The aim of this part of the work was to locate the strain along a shortest lattice vector under uniaxial stress for which the minimum optical phonon frequency of ZrSe2 (single layer) equals 111.03 cm⁻¹ within a tolerance of 0.60 cm⁻¹. The calculations were carried out with MACE-MPA-0 in MACE 0.3.16. Since runs are possible only at -2.4, -1.2, 0, +1.2 and +2.4 %, the answer is restricted to these values.

An initial calculation at +1.2 % yields 116.72 cm⁻¹. The value is above the target, but a single point cannot reveal which way to move, so a further calculation at −1.2 % was performed. It gives 122.40 cm⁻¹. From a linear estimate through the previous two runs, the target should lie at about +3.6 %. The closest setting that can be used is +2.4 %, and it gives 111.22 cm⁻¹. This value lies within the tolerance, so the search was complete after three runs.